We want the pressure at which Si7Ge (Amm2) has a lattice parameter c of 10.7854 Å, within 0.0100 Å. The calculations for this are done with LDA in CP2K 2026.2. One practical point before we go on: calculations can be done only at 0, 1.5, 3, 4.5 and 6 GPa.

Our first run is at 4.5 GPa. It gives 10.6581 Å. The value so far is too low. Since pressure usually shortens the lattice parameters, the next run uses 1.5 GPa, and it gives 10.7597 Å. Good direction, but not enough. We try 0 GPa, further on, which gives 10.8153 Å. Neither 0 GPa nor 1.5 GPa gets within the tolerance, even though the target of 10.7854 Å lies between their results and no setting lies between them. We take 1.5 GPa as the closest, with 10.7597 Å. For a rough idea, a straight line between the two results meets the target at about 0.8 GPa.

Below you will find all of the runs above, listed in the order in which they were done.

```
pressure (GPa)    c (Å)
4.5             10.6581
1.5             10.7597
0               10.8153
```